Using WC in PySCF, I searched for the pressure at which CdTe (zinc blende) has a band gap of 0.740 eV, with a tolerance of 0.020 eV. All structures had first been relaxed with PBEsol, and these relaxed structures were then used for the calculations. The calculations were limited to the settings 0, 1.5, 3 and 6 GPa. Any answer therefore refers to one of these values rather than to a point in between.

Starting at 0 GPa gives a value of 0.685 eV. The first run used the setting at one end of the available range, and the value it gave was too low. This meant that only the settings on one side of it were left to try, so the next run used 3 GPa, which gave 0.903 eV. Since the target falls between the values at 0 GPa and 3 GPa, I tried 1.5 GPa, which lies between them, and it gives 0.799 eV. No setting gave a result within the tolerance. The target of 0.740 eV lies between the results for 0 GPa and 1.5 GPa, which are neighbouring settings, but neither is close enough. The nearer of the two is 0 GPa, with 0.685 eV, and a straight line between the two results reaches the target at about 0.7 GPa.